The question here is which of 11 crystals that contain copper has a formation energy of -0.44 eV/atom, within 0.07 eV/atom, where the formation energy is calculated with PBE in VASP 6.6.1 one candidate at a time.

We start from the mean nearest-neighbour distance of each candidate, which earlier calculations provide, as shown in the following table.

| candidate | structure | mean nearest-neighbour distance (Å) |
|---|---|---|
| ZnCuTe2 | Pmc2_1 | 2.589 |
| InCu | P3m1 | 2.642 |
| Li2Cu3F6 | C2/m | 1.876 |
| Cu3AuO8 | Amm2 | 1.910 |
| Cu3Pt | P2/m | 2.523 |
| Mg4Cu3AuSn4 | P-43m | 2.713 |
| Li3CuO3 | P4_2/mnm | 1.885 |
| In2CuAgSe4 | Ama2 | 2.506 |
| CuHg2Sn | Heusler | 3.073 |
| CoCu5Ag2 | P3m1 | 2.581 |
| MgCu2SnSe4 | C2/m | 2.594 |

To pick candidates, we rely on what earlier results for crystals that contain copper show: those with a larger mean nearest-neighbour distance mostly also have a higher formation energy.

The first candidate is Li2Cu3F6, and its formation energy comes out as -1.75 eV/atom.

Below target. The next choice is MgCu2SnSe4, with a larger mean nearest-neighbour distance of 2.594 Å. Its result is -0.41 eV/atom.

This is within the tolerance, so MgCu2SnSe4 is the answer, with a value of -0.41 eV/atom.